## Search over biaxial strain in the (0001) plane for a given mean nearest-neighbour distance of Al2BiP (R-3m)

At which biaxial strain in the (0001) plane does the mean nearest-neighbour distance of Al2BiP (R-3m) come to 2.664 Å, within 0.003 Å? Calculations with PET-MAD-S 1.6 in UPET are used to answer this. Only the following settings can be computed: -2.4, -1.2, 0, +1.2 and +2.4 %.

The search begins at 0 %, which gives 2.649 Å. The last result is too low. Given that stretching a crystal usually moves its atoms apart, the search moves to +2.4 %. This setting yields 2.678 Å.

A linear estimate based on the last two runs gives roughly +1.2 %. The next run uses +1.2 %, nearest to that, and yields 2.663 Å. This is within the tolerance, and the search ends here.